Finding which of the crystals that contain tantalum reach a wanted band gap

The question is which of 10 crystals that contain tantalum has a band gap within 0.20 eV of 3.93 eV. Calculations with HSE06 in the unnamed plane-wave code are made for one candidate after another. The crystal structures had been relaxed with PBEsol before these calculations. The table below gives the known mean atomic mass for every candidate.

| candidate | mean atomic mass (u) |
|---|---|
| K2TaSbO6 (Fm-3m) | 47.69 |
| TaVO5 (I4mm) | 44.56 |
| ScTaO4 (P-4m2) | 48.32 |
| TaTeS (F-43m) | 113.54 |
| Cs2TaNbO6 (P4/mmm) | 63.57 |
| Sr2LaTaO6 (Pmm2) | 59.11 |
| TiTa3N2 (P3m1) | 103.12 |
| Ta3VN2 (P3m1) | 103.63 |
| TaAlO4 (C2/m) | 45.32 |
| ScTaO4 (P2/c) | 48.32 |

Among crystals that contain tantalum, a higher mean atomic mass mostly goes with a smaller band gap, as earlier results show. The search uses this to choose the next candidate. K2TaSbO6 is calculated first. The result is 4.40 eV. The result is above the target. The next candidate, ScTaO4 (P-4m2), has a higher mean atomic mass of 48.32 u and gives 4.16 eV. Since the result lies above the target, a crystal with a higher mean atomic mass is taken next: Sr2LaTaO6, at 59.11 u, which gives 3.82 eV. The result meets the target of 3.93 eV within the tolerance. This crystal is the one sought, and the search ends after three runs.